The aim is to find which of 8 crystals that contain gallium has a band gap of 2.26 eV, within 0.08 eV, calculating one candidate at a time with HISS+SOC in the unnamed code. Before these calculations, all structures were relaxed with r2SCAN.

The table gives the known mean atomic mass of every candidate.

<table>
<tr><th>candidate</th><th>structure</th><th>mean atomic mass (u)</th></tr>
<tr><td>Ga3SbP2</td><td>P3m1</td><td>65.48</td></tr>
<tr><td>Ga3In2Sb5</td><td>I-4m2</td><td>104.76</td></tr>
<tr><td>Ga3In2N5</td><td>I-4m2</td><td>50.88</td></tr>
<tr><td>Ga3In2P5</td><td>I-4m2</td><td>59.37</td></tr>
<tr><td>ZnGaAuSe3</td><td>Cm</td><td>94.83</td></tr>
<tr><td>Ga3In2As5</td><td>I-4m2</td><td>81.34</td></tr>
<tr><td>GaIn3Sb4</td><td>Pmm2</td><td>112.65</td></tr>
<tr><td>SrZn3Ga</td><td>I4mm</td><td>70.70</td></tr>
</table>

For crystals that contain gallium, earlier results indicate that band gap mostly falls where mean atomic mass is higher. The search uses this to pick candidates.

1. The search begins with SrZn3Ga, which gives 0.00 eV.
2. Since the result is too low, Ga3In2P5 is chosen next for its lower mean atomic mass of 59.37 u, and it gives 2.27 eV.

The search is complete after two runs, since this crystal meets the target.